We set out to find which shear strain between [11-20] and [1-100] gives AlGa2P3 (P3m1) a minimum direct gap of 1.75 eV, within 0.01 eV, by calculating with PBE in Quantum ESPRESSO. The choice is limited, as the calculations can be carried out only at 0, +1.2, +2.4 and +3.6 %.

The opening run is made at +3.6 % and returns 1.61 eV. The search began at an extreme setting, and the result came out too low. That leaves settings on one side only. Trying +1.2 % next gives 1.71 eV. A linear estimate from the last two runs points to roughly +0.2 %, so the next run is at 0 %, the nearest available, giving 1.75 eV. Close enough to the target of 1.75 eV, that result ends the search.

The table below lists every calculation described above, in the order in which it was carried out.

| strain (%) | minimum direct gap (eV) |
|---|---|
| 3.6 | 1.61 |
| 1.2 | 1.71 |
| 0 | 1.75 |